I looked among 12 crystals that contain tantalum for a density of 5.9 g/cm³, within 0.3 g/cm³. The density was calculated for one candidate after another, with PET-OMat-S in UPET.

The known mean atomic mass of the candidates is as follows.

```
candidate,structure,mean atomic mass (u)
TaMnAlCo,F-43m,80
Ta2NbAsO10,Pm,49
Ta4FeS8,F-43m,80
Ta8NiC4S8,R-3m,86
TaNbMoSi6,P2,60
ScTaPb2O6,C2/m,74
Ta3Si5,Pmmm,85
Ta2Ag3W3,R-3m,155
Hf2TiTaN4,Cmmm,80
Ta2ZnO6,P4_2/mnm,58
TaAg4W3,Im-3m,145
Ta5NbN6,Cm,90
```

Among crystals that contain tantalum, earlier results show that those with a higher mean atomic mass mostly have a higher density. I used this to guide the choice.

1. For the first candidate, TaAg4W3, the density is 14.3 g/cm³.
2. Too high, so I looked for a lower mean atomic mass and took Ta2ZnO6 (58 u). The result is 8.1 g/cm³.
3. Since the result is too high, the next candidate has a lower mean atomic mass. I chose Ta2NbAsO10 (49 u), which gives 6.0 g/cm³.

This crystal is the one I was looking for.